## Selection from crystals of two elements for a given minimum direct gap

Looking among 12 crystals of two elements for a minimum direct gap of 1.25 eV within 0.20 eV. Minimum direct gap is calculated for one candidate at a time, with EV93 in VASP 6.6.1. All structures had been relaxed with HSE06 before these calculations.

Each candidate with its known mean atomic mass:

```json
[
  {"candidate": "ZnSe", "structure": "R3m", "mean atomic mass (u)": 72.18},
  {"candidate": "Al2O3", "structure": "R-3c", "mean atomic mass (u)": 20.39},
  {"candidate": "Ga4C3", "structure": "R-3m", "mean atomic mass (u)": 44.99},
  {"candidate": "SrO2", "structure": "Cmcm", "mean atomic mass (u)": 39.87},
  {"candidate": "CdSe", "structure": "wurtzite", "mean atomic mass (u)": 95.69},
  {"candidate": "SiC", "structure": "P3m1", "mean atomic mass (u)": 20.05},
  {"candidate": "AlSb", "structure": "zinc blende", "mean atomic mass (u)": 74.37},
  {"candidate": "In2O3", "structure": "R-3c", "mean atomic mass (u)": 55.53},
  {"candidate": "RuSi", "structure": "P2_13", "mean atomic mass (u)": 64.58},
  {"candidate": "ZnS", "structure": "R3m", "mean atomic mass (u)": 48.72},
  {"candidate": "SiO2", "structure": "P3_221", "mean atomic mass (u)": 20.03},
  {"candidate": "ZnTe", "structure": "R3m", "mean atomic mass (u)": 96.49}
]
```

Among crystals of two elements, a higher mean atomic mass has mostly gone with a smaller minimum direct gap in earlier results. The choice follows this.

Start with Al2O3. Its minimum direct gap is 6.68 eV.

The result is too high, so CdSe follows, its mean atomic mass higher at 95.69 u. Result 1.28 eV.

This crystal meets the target of 1.25 eV within tolerance. Search ends.